At which biaxial strain in the (0001) plane does the strain normal to the plane of MnSnN2 (P3m1) hit -0.38 %, within 0.04 %? We find out by running rev-vdW-DF2 calculations in VASP 6.6.1. We can run the calculations at -1.5, -0.75, +0.75 and +1.5 % and at no other settings.

Starting point: +0.75 %, which gives -0.26 %. So far the result is too high. We know that a crystal that is stretched in a plane usually gets thinner across it, so that points to +1.5 % as the next setting. It gives -0.48 %. No setting hits the target. The target of -0.38 % falls between the results for +0.75 % and +1.5 %, but neither lands within the tolerance. The closest is +1.5 %, at -0.48 %. A straight line between the two puts the target at roughly +1.16 %.